Targeting a given Grüneisen parameter within crystals that contain aluminium

The question is which of 12 crystals that contain aluminium has a Grüneisen parameter of 1.55, within 0.07. The Grüneisen parameter is calculated with PBEsol in VASP, one candidate at a time. For each candidate, the bulk modulus is known from earlier calculations and appears in the following table.

| candidate | bulk modulus (GPa) |
|---|---|
| InAlN2 (P3m1) | 162.24 |
| AlGa2As3 (I-4m2) | 70.33 |
| AlAg (P4/mmm) | 103.68 |
| Al3InP4 (R3m) | 81.03 |
| Al2PN (R-3m) | 150.36 |
| NbAlNi2 (Heusler) | 199.03 |
| AlCuS2 (I-42d) | 90.95 |
| AlGaO3 (R3c) | 229.74 |
| Al2InN3 (P3m1) | 173.13 |
| AlGaIn2As4 (P-42m) | 62.75 |
| ScAl3 (Cu3Au type) | 91.60 |
| Al3As2P (P3m1) | 76.84 |

The choice is guided by earlier results for crystals that contain aluminium: in these, a higher bulk modulus mostly comes with a larger Grüneisen parameter.

First, AlGa2As3 is calculated, giving a Grüneisen parameter of 0.69. The next candidate, Al2PN, has a higher bulk modulus of 150.36 GPa, chosen because the last result was too low. Its result is 2.36. A straight line through the last two results puts the target at a bulk modulus of about 111.54 GPa. Of the remaining candidates, AlAg comes nearest with 103.68 GPa and gives 2.59. Against the rule of thumb, the value for AlAg is further from the target than before. The bulk modulus is therefore not all that counts, and further candidates follow. With the result above the target, the search moves to a lower bulk modulus and takes Al3As2P (76.84 GPa), which gives 0.48. The last two results, taken along a straight line, suggest a bulk modulus of roughly 90.45 GPa. Among the candidates left, AlCuS2 with 90.95 GPa is the closest match and gives 0.84. This is too low, so a crystal with a higher bulk modulus is next: ScAl3, with 91.60 GPa. It gives 1.57. This is the crystal that matches 1.55, found after six runs.